**Finding the pressure that gives VN (P4/nmm) the wanted lattice parameter a**

At which pressure does VN (P4/nmm) have a lattice parameter a of 2.8674 Å? We accept a deviation of 0.0009 Å. The calculations use PBE in VASP. Pick the setting from this list: 0, 2, 4 and 8 GPa. Other values cannot be run.

First we calculate at 0 GPa. This gives 2.8771 Å. The current value is too high. Because pressure usually shortens the lattice parameters, the next setting is 4 GPa. This run gives 2.8676 Å. This is within the tolerance, so the search ends.